A screen of crystals of four elements by formation energy

The question is which of 16 crystals of four elements has a formation energy of −1.784 eV/atom, within 0.100 eV/atom. The formation energy is calculated with MACE-MPA-0 in MACE 0.3.16, one candidate at a time.

Earlier calculations give the mean nearest-neighbour distance of each candidate, listed in the table below.

| candidate | structure | mean nearest-neighbour distance (Å) |
|---|---|---|
| YCuSO | Pmm2 | 2.192 |
| Sc2AlBN4 | Pm | 1.791 |
| Co2NiRuSi8 | P2/m | 2.330 |
| Ca6AuSiN2 | Fm-3m | 2.615 |
| LuTiSO6 | P312 | 1.818 |
| GaInBi2Se6 | P-6m2 | 2.709 |
| NiCuAg4Sn2 | Pm | 2.806 |
| ZrHfTi2O8 | Pmmm | 2.018 |
| LuTiAl2O6 | P4/mmm | 1.974 |
| NaCdHBr2 | Pmmm | 2.561 |
| CaNbNO2 | P4mm | 2.032 |
| K2LaNdO4 | I-4m2 | 2.425 |
| ZnHgC2O6 | R-3 | 1.494 |
| Fe3CoNi2Sn6 | Cmmm | 2.631 |
| Fe2Ni2PdPt3 | Pmm2 | 2.637 |
| TiTaNbC3 | Imm2 | 2.200 |

Earlier results for crystals of four elements show that those with a larger mean nearest-neighbour distance mostly have a higher formation energy, and this guides the choice of candidates. LuTiAl2O6 comes first and gives −2.840 eV/atom. With the result below the target, the search moves to a larger mean nearest-neighbour distance and takes Co2NiRuSi8 (2.330 Å), which gives −0.410 eV/atom. Following a straight line through the two latest results, the target lies at a mean nearest-neighbour distance near 2.129 Å, so YCuSO (2.192 Å), the nearest remaining candidate, is tried and gives −1.791 eV/atom. The search therefore ends here, with this crystal as the one sought.